PBEsol calculations in VASP are used to find the biaxial strain in the (0001) plane at which the volume per atom of Al2GaAs2P (P3m1) equals 21.2 Å³ to within 0.1 Å³. Runs are available at -3.6, -2.4, -1.2 and 0 % and at no other settings.

The first run, at 0 %, gives 22.0 Å³.

The value obtained so far is too high. Since stretching a crystal usually gives it more volume, the next run uses -2.4 %, which gives 21.2 Å³. This is within the tolerance, so the search is complete.